Which thickness of a film with (100) faces gives SnO2 (rutile) the wanted mean nearest-neighbour distance

The task was to set the thickness of a film with (100) faces so that SnO2 (rutile) had a mean nearest-neighbour distance of 2.0583 Å, within 0.0010 Å. Calculations with PET-OMat-S+D3(BJ) in UPET 0.3.1 answered it. The answer had to come from runs at 4.8, 7.2, 9.6 and 12 Å. Those were the only settings allowed.

First we tried 9.6 Å. That gave 2.0536 Å. The value lay below the target. One run could not tell us which way to move. At 12 Å, we got 2.0589 Å. The result was close enough to the target of 2.0583 Å. The search ended after two runs.